We searched for the strain along [0001] under uniaxial stress that brings the band gap of Al2In3BN6 (P31m) to 0.83 eV within 0.01 eV, using PBE in VASP 6.6.1. No setting other than -0.5, 0, +0.5 and +1 % can be run.

The first run, at 0 %, gives 0.78 eV. That is too low, and one run does not show which way to go, so a second run follows at -0.5 %. It gives 0.83 eV. The target, 0.83 eV, is met within tolerance, and the search ends.